Runs with GFN1-xTB in tblite 0.8.0 are to find the biaxial strain in the (001) plane at which the volume per atom of Si5Sn2Pb (Pm) is 26.866 Å³, within 0.060 Å³. Settings other than 0, +1.2, +2.4 and +3.6 % cannot be run.

Run 1, at 0 %, gives 26.489 Å³. Value too low. Because stretching a crystal usually gives it more volume, the search moves to +2.4 %. Result: 27.258 Å³. A straight line through the last two results points to about +1.2 %. +1.2 % is the nearest setting and gives 26.862 Å³. +1.2 % meets the target: 26.862 Å³, against 26.866 Å³, after three runs.